Calculations with PBE in SIESTA show at which pressure the mean nearest-neighbour distance of ZnCdTe2 (R3m) comes to 2.7323 Å, within 0.0020 Å. The available settings are 0, 0.5, 1 and 2 GPa. No others can be used.

The first run, at 0 GPa, gives 2.7538 Å.

The value so far is too high. It is known that pressure usually brings the atoms closer together. The next run therefore used 1 GPa and gave 2.7316 Å.

This is within the tolerance, and the search ends.

Between the runs, the value should equal 2.7323 Å at about 0.968 GPa.